Calculations with HSE06 in the unnamed code determine the biaxial strain in the (001) plane at which the band gap of Na4CuPdF8 (P-1) comes to 3.493 eV, within 0.010 eV. The crystal structures were relaxed beforehand with r2SCAN. The available settings are limited to -1.2, 0, +1.2 and +2.4 %.

The run at 0 % comes first and gives 3.470 eV.

The first value falls short of the target. A run at −1.2 % is needed to show the direction and yields 3.401 eV.

Going the other way, to +2.4 %, gives 3.583 eV, since the last step was in the wrong direction.

With the target between the values at 0 % and +2.4 %, the run at +1.2 % comes next and gives 3.527 eV.

Settings 0 % and +1.2 % are neighbours, and the target of 3.493 eV lies between their results. Neither result falls within the tolerance. The closest is 0 %, with 3.470 eV. A linear interpolation between the two reaches the target at about +0.5 %.